Finding the right biaxial strain in the (0001) plane for a target density in GaInAsN (R3m)

For GaInAsN (R3m), I searched for the biaxial strain in the (0001) plane that sets its density to 6.044 g/cm³, within 0.010 g/cm³, using r2SCAN in the unnamed code. Only the following settings could be computed: -1.2, 0, +1.2 and +2.4 %.

The first calculation, at 0 %, comes out at 5.944 g/cm³. So far the value was too low. It is well established that stretching a crystal usually lowers its density, so the next setting to try was -1.2 %, and it gave 6.042 g/cm³. That result lies within the tolerance, so two runs were all it took.